# Finding a crystal with a target change in volume per atom among tantalum-doped crystals that contain nitrogen

The aim was to find, among 14 tantalum-doped crystals that contain nitrogen, a crystal whose change in volume per atom is −0.460 % to within 0.100 %. Each candidate was calculated separately using r2SCAN in the unnamed code.

Listed here is the distance to the site's neighbours of each candidate, as obtained in earlier calculations.

| candidate | crystal structure | defect | mean distance to neighbours (Å) |
|---|---|---|---|
| Zr3TiN2 | Amm2 | Ta-doped, cell of 24 atoms | 2.18 |
| ZrHfN | Pmn2_1 | Ta-doped, cell of 24 atoms | 2.20 |
| HfNbCN | R3m | Ta-doped, cell of 28 atoms | 2.22 |
| TiCrN2 | R-3m | Ta-doped, cell of 28 atoms | 2.12 |
| Hf2CN | C2/m | Ta-doped, cell of 32 atoms | 2.26 |
| W3Mo2N5 | Cm | Ta-doped, cell of 30 atoms | 2.18 |
| WMo7N8 | Pmm2 | Ta-doped, cell of 32 atoms | 2.22 |
| InN | wurtzite | Ta-doped, cell of 36 atoms | 1.97 |
| NbVN2 | Pmm2 | Ta-doped, cell of 32 atoms | 2.16 |
| Zr2Ti3N5 | R-3m | Ta-doped, cell of 40 atoms | 2.20 |
| Mg3WN4 | Pmn2_1 | Ta-doped, cell of 32 atoms | 1.94 |
| Hf5TiN6 | P-3m1 | Ta-doped, cell of 48 atoms | 2.24 |
| Nb4N3 | I4/mmm | Ta-doped, cell of 35 atoms | 2.18 |
| Ti3Nb2CN4 | Cm | Ta-doped, cell of 30 atoms | 2.17 |

The choice of the next candidate is guided by earlier results for tantalum-doped crystals that contain nitrogen, in which a larger distance to the site's neighbours mostly coincided with a smaller change in volume per atom.

1. Starting with Ta-doped Hf2CN, the result is −0.689 %.
2. Too low, so Ta-doped Hf5TiN6 was next, as its distance to the site's neighbours of 2.24 Å is smaller. The result was −0.404 %.

That matches the target of −0.460 %, so this crystal is the one looked for.